The goal is a shear modulus of 15.1 GPa, within 0.9 GPa, among 12 crystals that contain silver. We calculate candidates one by one with PBE in GPAW 26.7.0.

We start from the formation energy of each candidate, which earlier calculations provide. These values appear in the table below.

| candidate | structure | formation energy (eV/atom) |
|---|---|---|
| Cu3AgSO | R3m | −0.22 |
| NaLi4Ag3Se4 | P-43m | −0.77 |
| AgAu | P4/mmm | −0.07 |
| TiTl2AgF6 | Fm-3m | −2.24 |
| AgRh3 | Cu3Au type | 0.28 |
| NaAgS | Pnma | −0.52 |
| AgPb | CsCl type | 0.08 |
| LiAg3Cl4 | C2/m | −0.78 |
| HfAg3 | Cu3Au type | 0.20 |
| Li2Ag | P6/mmm | −0.18 |
| Ba2AgAuBi2 | P-3m1 | −0.74 |
| Ni2AgSn | Heusler | −0.04 |

For crystals that contain silver, earlier results link a higher formation energy to a higher shear modulus in most cases, and we pick candidates accordingly.

Our first calculation, for TiTl2AgF6, yields 2.7 GPa. The value falls short, and NaLi4Ag3Se4 (formation energy −0.77 eV/atom, which is higher) comes next, giving 15.3 GPa. That makes this crystal the one we want, and we stop here.